Question: which of 9 crystals that contain lanthanum reaches a formation energy of -0.7445 eV/atom, within 0.1000 eV/atom? Candidates are taken one by one and calculated with r2SCAN in the unnamed plane-wave code.

From previous calculations, the volumes per atom of the candidates are:

```
candidate   structure  volume per atom (Å³)
LaCdNiSi         Cmmm                 20.50
La4InSnPb4       P4/m                 32.07
LaZrN2           R-3m                 14.62
La2ScAlO6         R-3                 12.06
LaScTe         P4/nmm                 28.12
KLaTi2O6        I-42m                 11.87
LaTa2CuO7       I-4m2                 13.23
LaYAl6          P-6m2                 21.03
LaInGe       P6_3/mmc                 26.36
```

In previous results for crystals that contain lanthanum, the formation energy is mostly higher when the volume per atom is larger. That trend guides which candidate to try. Candidate 1 is KLaTi2O6. The calculation gives -3.3107 eV/atom. The value falls short, so the next choice is LaInGe, with a larger volume per atom of 26.36 Å³. It comes out at -0.6642 eV/atom. The result is within the tolerance. This is the crystal we were searching for.